We're searching for the biaxial strain in the (11-20) plane that gives CeTeO (P3m1) a strain normal to the plane of 1.2 %, plus or minus 0.1 %, by running PET-OMat-S in UPET 0.3.1 at several settings. We can only run the calculation at a fixed set of settings, namely -1.6, -0.8, +0.8 and +1.6 %.

The first run, at +0.8 %, gives −0.5 %. The current value is too low. It is known that a crystal that is stretched in a plane usually gets thinner across it. Following that, the next setting is −0.8 %, with a result of 0.6 %. A linear estimate from the last two points puts the target near −1.67 %. So we go to −1.6 %, the closest available setting, and get 1.2 %. So the result falls within the tolerance, and the search is finished after three runs.